Reaching a target lattice parameter a in Al2TeSe (single layer) by adjusting the share of Al replaced by Ga

For Al2TeSe (single layer), the aim is a lattice parameter a of 3.8916 Å, within 0.0006 Å. The share of Al replaced by Ga is varied, and each setting is calculated with LDA in SIESTA. Calculations are available only at 0, 33.3, 50, 83.3 and 100 %.

Starting at 50 %, the calculation returns 3.8892 Å.

The result lies below the target. A single run gives no direction, so the next run is at 83.3 %. This yields 3.8916 Å.

This result is within the tolerance. No further run is needed.